Which share of Si replaced by Ge gives Pt2Si (I4/mmm) a lattice parameter c of 6.0820 Å, within 0.0200 Å? This is determined with PET-OMAD-S in UPET. The available settings are limited to 25, 50, 75 and 100 %.

At 25 % the result is 6.0422 Å.

Because the first run, at the end of the range, already came out too low, the search moves to the remaining side and continues with 50 %: 6.1183 Å. No available setting gives 6.0820 Å within the tolerance. It falls between the results for 25 % and 50 %, and the closer of these is 50 %, with 6.1183 Å. Linear interpolation suggests about 38 %.